This page records a search among 12 crystals that contain arsenic for a band gap of 1.85 eV, within 0.07 eV. Each candidate is calculated in turn with rSCAN in GPAW. The crystal structures had been relaxed with PBE before these calculations.

Already available for all candidates is the mean atomic mass, as listed below.

```
candidate   structure  mean atomic mass (u)
AlIn2As2P          Cm                  72.9
Al3SbAs2         Imm2                  58.8
GaAlAs2         P-4m2                  61.6
Li2ZnCdAs2      P-4m2                  56.9
Cr2AsP          P-6m2                  52.5
MoAs             Pnma                  85.4
GaBSbAs           R3m                  69.3
BaYAs          I4/mmm                 100.4
LiGaAs2O7          C2                  30.8
GaIn2As3           Cm                  87.4
Ca4LiGaAs4         Cm                  53.7
Al2AsP             Cm                  40.0
```

For crystals that contain arsenic, earlier results indicate that the band gap is mostly smaller when the mean atomic mass is higher. This trend was applied when selecting candidates.

First, GaIn2As3 is tried, giving 0.00 eV.

The result is below the target. Cr2AsP, whose mean atomic mass is lower (52.5 u), is calculated next, and 0.00 eV is obtained.

The value lies below the target, and a candidate with a lower mean atomic mass is taken: LiGaAs2O7 (30.8 u), which gives 3.14 eV.

Fitting a straight line to the last two results gives a mean atomic mass of about 39.7 u. So Al2AsP is next, at 40.0 u. Its result is 1.83 eV.

This crystal is therefore the one that was sought, and the search ends after four runs.